### Progress on screening films with (110) faces by ionisation energy

Which of these 9 films with (110) faces has an ionisation energy of 7.06 eV, within 0.09 eV? We calculate the ionisation energy one candidate at a time with PBE in SIESTA 5.4.2.

Earlier calculations already give the band gap of each candidate, listed below.

```json
[
  {"candidate": "GaCuS2(110)", "crystal structure": "I-42d", "film": "5.7 Å", "band gap (eV)": 1.1},
  {"candidate": "Sc2Si2O7(110)", "crystal structure": "C2/m", "film": "10.3 Å", "band gap (eV)": 4.0},
  {"candidate": "InAs(110)", "crystal structure": "–", "film": "11 Å, As at the surface", "band gap (eV)": 0.6},
  {"candidate": "Mg2CdO3(110)", "crystal structure": "I4/mmm", "film": "4.4 Å", "band gap (eV)": 1.4},
  {"candidate": "BN(110)", "crystal structure": "zinc blende", "film": "9.0 Å", "band gap (eV)": 2.3},
  {"candidate": "GeSn(110)", "crystal structure": "zinc blende", "film": "8.8 Å, H-capped", "band gap (eV)": 0.6},
  {"candidate": "In5Sb2As3(110)", "crystal structure": "–", "film": "11 Å, Sb at the surface", "band gap (eV)": 0.3},
  {"candidate": "ZnS(110)", "crystal structure": "–", "film": "10 Å, S at the surface", "band gap (eV)": 2.6},
  {"candidate": "Ge2N2O(110)", "crystal structure": "Imm2", "film": "11.8 Å", "band gap (eV)": 1.7}
]
```

Earlier results for films with (110) faces show that those with a larger band gap mostly have a higher ionisation energy. We use this to guide the choice.

1. First up is BN(110), with an ionisation energy of 6.68 eV.
2. The value is too low, so we went for ZnS(110), which has a larger band gap of 2.6 eV. It gives 6.00 eV.
3. For ZnS(110) the result moved away from the target, which shows that the band gap alone does not settle it. The search continues. To bring the value up to the target, we chose a crystal with a larger band gap, namely Sc2Si2O7(110) at 4.0 eV. The result is 7.07 eV.

That matches the target of 7.06 eV, so this crystal is our answer and the search is done.